At which shear strain between [11-20] and [1-100] does the mean nearest-neighbour distance of In2S3 (R-3c) reach 2.5590 Å, within 0.0010 Å? This is determined here through r2SCAN calculations in VASP 6.6.1. The admissible settings are limited to 0, +1.8, +3.6 and +5.4 %.

A first calculation is made at 0 %, with the result 2.5687 Å.

An extreme setting was used for the first run, and the resulting value exceeded the target. The remaining settings all lie on one side of it. Of these, +1.8 % came next and gave 2.5622 Å.

The last step went in the right direction but not far enough, so +3.6 % is tried next. It gives 2.5556 Å.

The search ends without a suitable setting. Settings +1.8 % and +3.6 % are adjacent and bracket the target of 2.5590 Å, but both results fall outside the tolerance. Of the two, +1.8 % comes closest, at 2.5622 Å. A straight line between them would meet the target near +2.7 %.

For reference, every run from the preceding account is given below in the sequence in which it was made.

| strain (%) | mean nearest-neighbour distance (Å) |
|---|---|
| 0 | 2.5687 |
| 1.8 | 2.5622 |
| 3.6 | 2.5556 |